Which of 8 crystals of space group Cmmm that contain oxygen has a minimum direct gap of 3.3 eV, give or take 0.1 eV? To answer this, we calculate the minimum direct gap of one candidate after another, using PBEsol in VASP. For every candidate the formation energy is known from earlier calculations, and the table below summarises these values.

```
candidate   formation energy (eV/atom)
BiSbO4                         −1.3598
SrCaZr2O6                      −3.3670
ZrGe2SnO8                      −2.1336
Ti2SnPb3O9                     −2.0877
Nb2O5                          −2.7450
Sr2OF2                         −3.2405
ZrHf2SiO8                      −3.2990
BaSrZr2O6                      −3.3831
```

For crystals of space group Cmmm that contain oxygen, earlier results suggest that a higher formation energy mostly goes with a smaller minimum direct gap. This trend helps us decide which candidate to try next.

1. As a first candidate we take Nb2O5, which gives 2.2 eV.
2. That falls short of the target, so we move to BaSrZr2O6, which has a lower formation energy of −3.3831 eV/atom. The calculation gives 3.3 eV.

That makes this crystal the one sought, and no further candidates need to be checked.